I wanted to find the strain along [100] under uniaxial stress at which Ba2TiSnO6 (Amm2) has a static permittivity of 31.09 (tolerance 0.40), so I ran VASP 6.6.1 with PBEsol at several settings. I can't choose the setting freely. The runs can be done at 0, +0.8, +1.6 and +2.4 % and at no other values.

My first run, at +2.4 %, gave 34.74. The value from my first run was too high, and that run had used the last setting available in that direction. That left one side only, so I tried +1.6 % and got 31.02. Close enough to the target, so I stopped here. From an interpolation between the runs, I'd put the point of exactly 31.09 at roughly +1.615 %.